For NaCl (rock salt), the share of Cl replaced by F is to be found at which the lattice parameter a comes to 5.63 Å, with a tolerance of 0.05 Å. The runs are done with PBEsol in VASP. Runs can be performed at the following settings only: 0, 25, 50, 75 and 100 %.

At 50 %, a value of 5.24 Å is found in the first run.
The result is too low, and the direction cannot be told from a single run. At 100 %, 4.63 Å is then found.
A straight line through the last two runs reaches the target at about 18 %. The nearest available setting, 25 %, gives 5.44 Å.
The last two runs are joined by a straight line, which meets the target at about 7 %. The nearest setting, 0 %, gives 5.60 Å.
This result is accepted, as it falls within the tolerance of the target. The search required four runs.